Task: find the share of W replaced by Mo at which the density of WO3 (P6/mmm) reaches 5.608 g/cm³ within 0.100 g/cm³, using r2SCAN calculations in VASP. The available settings are 0, 33.3, 66.7 and 100 %, and no others.

Start at 100 %, which gives 4.004 g/cm³.

Since the first run, at an end setting, already gave a value that is too low, only one side is left. Next: 66.7 %, giving 4.803 g/cm³.

A linear estimate puts the target at about 33 %, so 33.3 % is next and gives 5.598 g/cm³.

This lies within the tolerance. Done after three runs.